For Ga3InO6 (R3), the question was at which biaxial strain in the (0001) plane its density would equal 6.57 g/cm³, within 0.01 g/cm³. It was answered with PET-OMAD-S+D3(BJ) calculations run in UPET. Runs were possible only at 0, +1, +2 and +3 %.

At 0 %, the first result was 6.80 g/cm³. At this point the result was too high. It is known that stretching a crystal usually lowers its density, so the search moved to +1 %. This gave 6.72 g/cm³. The straight line through the two latest points met the target at about +2.9 %. At +3 %, the nearest available setting, the result was 6.57 g/cm³. Since this lay within the tolerance, the search was complete.